Which of 11 crystals that contain indium has a minimum direct gap of 0.29 eV, within 0.06 eV? We calculate the minimum direct gap for one candidate at a time, with WC in GPAW 26.7.0. The structures themselves were not relaxed here. That was done before, with r2SCAN. For each candidate, the table shows its known mean atomic mass.

| candidate | mean atomic mass (u) |
|---|---|
| MgHfIn2O6 (P-3m1) | 53 |
| AlGaIn2O6 (P-6m2) | 42 |
| GaInO3 (C2/m) | 47 |
| In4SiO8 (C2/m) | 47 |
| Sc3Al2InN6 (C2) | 32 |
| GaInN2 (R-3m) | 53 |
| GaIn2P3 (Imm2) | 65 |
| ScGa2InO6 (R3) | 40 |
| InAlSb2 (R3m) | 96 |
| Ga3InP4 (P3m1) | 56 |
| AlIn2AsP2 (Imm2) | 66 |

Earlier results give a useful hint, at least for crystals that contain indium. The mean atomic masses and minimum direct gaps mostly move in opposite directions. So a candidate with a higher mean atomic mass likely has a smaller minimum direct gap. First up is GaInO3, with a minimum direct gap of 1.38 eV. That is too high. So the next crystal should have a higher mean atomic mass. We pick AlIn2AsP2, with 66 u. It gives 0.93 eV. Fitting a straight line to the last two results gives a mean atomic mass of about 93 u. So InAlSb2 is next, at 96 u. Its result is 0.29 eV. So the search has found its crystal. It took three runs.